Using the unnamed code with PBEsol, we calculate the transverse speed of sound of 10 crystals of space group Pmmm one by one until one comes to 2.900 km/s, within 0.060 km/s. We start from the mean atomic mass of each candidate, already available and shown below.

| candidate | mean atomic mass (u) |
|---|---|
| AlFeNiIr | 83.44 |
| Zr3NbO8 | 41.21 |
| Ni2CuSn | 74.91 |
| CoNiW2 | 121.33 |
| MnInNiRh | 82.84 |
| MnAlNiRh | 60.88 |
| Pb2TeSe | 155.24 |
| Ta3AgPtW3 | 174.66 |
| MnGaNiRh | 71.57 |
| Hf3NbN4 | 85.55 |

For crystals of space group Pmmm, earlier results link a higher mean atomic mass to a lower transverse speed of sound in most cases. Candidates are picked with this in mind.

The calculation for Ta3AgPtW3, the first candidate, yields a transverse speed of sound of 2.068 km/s. Too low. The next choice is CoNiW2, whose mean atomic mass of 121.33 u is lower, and its result is 2.911 km/s. That meets the target of 2.900 km/s within the tolerance. The search ends here, after two runs.